The aim is to find which of 12 crystals that contain germanium has a minimum direct gap of 1.55 eV within 0.20 eV. Calculations with PBE0 in PySCF treat the candidates one after the other. Before computing these values, we optimize the structures with PBE. For every candidate, the mean atomic mass is already known and appears in the table below.

\begin{tabular}{lrr}
\hline
candidate & structure & mean atomic mass (u) \\
\hline
GeSnO4 & F-43m & 42.6 \\
SiGe7 & P3m1 & 67.1 \\
SiGe2C3 & P3m1 & 34.9 \\
GePb3S4 & P4/mmm & 102.8 \\
Si4Ge3Sn & Cm & 56.1 \\
Si2Ge & P3m1 & 42.9 \\
GeCO4 & F-43m & 24.8 \\
GePb3Se4 & P4/mmm & 126.3 \\
SiGe5 & P3m1 & 65.2 \\
GeO2 & rutile & 34.9 \\
GeSn & wurtzite & 95.7 \\
SiGe & wurtzite & 50.4 \\
\hline
\end{tabular}

The choice of candidates follows a trend seen in earlier results for crystals that contain germanium. In these, a higher mean atomic mass usually comes with a smaller minimum direct gap.

1. Our first calculation, for Si2Ge, gives 2.47 eV.
2. Since the result is too high, the next candidate has a higher mean atomic mass. Si4Ge3Sn (56.1 u) gives 1.47 eV.

This crystal is therefore the one we look for, and the search ends.